### Search for the pressure that sets the mean nearest-neighbour distance of KBr (CsCl type)

Using PBEsol in VASP 6.6.1, runs at several settings of the pressure are made until the mean nearest-neighbour distance of KBr (CsCl type) lies within 0.0100 Å of 3.2503 Å. Calculations are available only at 0, 2, 4 and 8 GPa.

At 0 GPa, the first run yields 3.4089 Å.
Given that pressure usually brings the atoms closer together and that the present value is too high, the next run uses 2 GPa. Its result is 3.3118 Å.
Drawing a straight line through the last two results gives about 3.3 GPa for the target. We use 4 GPa, the nearest available setting, and obtain 3.2440 Å.
This meets the target of 3.2503 Å within the tolerance, and no further runs are needed.